Calculations with LDA in CP2K 2026.2 serve to find the biaxial strain in the (001) plane at which the density of CaGaN (P4/nmm) equals 4.554 g/cm³ within 0.010 g/cm³. Runs could be performed at -1.6, -0.8, 0, +0.8 and +1.6 % and at no other settings.

A first calculation at 0 % gives 4.533 g/cm³. The result is too low, and because stretching a crystal usually lowers its density, the search moves to -0.8 %, where the value is 4.592 g/cm³. Neither -0.8 % nor 0 %, adjacent among the available settings, gives a result within the tolerance, although the target of 4.554 g/cm³ lies between them. The better of the two is 0 %, with 4.533 g/cm³. A straight line through both results meets the target at roughly -0.28 %.